The search covers 9 crystals that contain cadmium. The goal is an elastic constant C11 of 60 GPa, within 4 GPa. Each candidate is calculated in turn with SevenNet-l3i5 in SevenNet.

For each candidate, the formation energy is already known from earlier calculations. The values follow.

```
candidate    structure  formation energy (eV/atom)
Cd4SiSnO8        F-43m                      −1.451
CdPbTe2           P3m1                      −0.350
CdCoSi2As2         R3m                      −0.083
Mn2Cd2Te3Se       P3m1                      −0.257
Ga2Cd4O7      P6_3/mmc                      −1.220
CdFeCoPb          P4mm                       0.463
Cd4Hg2TeSe5       P3m1                      −0.462
Cd4CF4          I4/mmm                      −1.182
ZnCdGe2O6           R3                      −1.479
```

Among crystals that contain cadmium, those with a higher formation energy mostly have a lower elastic constant C11. Earlier results show this. The search uses it.

The search starts with Ga2Cd4O7, whose elastic constant C11 is 123 GPa.

The value is too high. So the next pick is Cd4Hg2TeSe5, whose formation energy is higher, at −0.462 eV/atom. It gives 58 GPa.

This crystal matches the target. The search ends after two runs.